### Search for a target minimum direct gap among crystals that contain gallium

Out of 12 crystals that contain gallium, the search looks for one with a minimum direct gap of 0.43 eV ± 0.10 eV. Each candidate is calculated in turn with HSE06 in VASP. Before the present calculations, each structure was relaxed with r2SCAN.

For every candidate, the mean atomic mass is available in advance, as shown here.

```
candidate     structure  mean atomic mass (u)
Ga4In2Sb3As3       P3m1                 91.55
YGaO3               R3c                 41.33
AlGa2InP4         P-4m2                 50.64
Ga2In3Sb5            C2                109.27
Al2GaSb3          I-4m2                 81.49
GaCuO2         P6_3/mmc                 41.32
Ga2In5As7           R3m                 88.43
Al2GaInSb4          R3m                 90.69
ScGa2N3            Immm                 37.74
ScGa5N6              R3                 39.80
Ga2Se3             Imm2                 75.27
GaInAsP          Pmc2_1                 72.61
```

The choice of candidate is guided by earlier results for crystals that contain gallium: where the mean atomic mass is higher, the minimum direct gap is mostly smaller. For GaCuO2, the first crystal calculated, the minimum direct gap is 3.82 eV. The value is above the target. Next comes a crystal with a higher mean atomic mass: Ga4In2Sb3As3, at 91.55 u. Its result is 0.16 eV. The straight line through the two most recent results reaches the target at a mean atomic mass of about 87.84 u. Ga2In5As7, whose mean atomic mass of 88.43 u is nearest, yields 0.37 eV. As the result falls within the tolerance, this crystal is the one the search was for.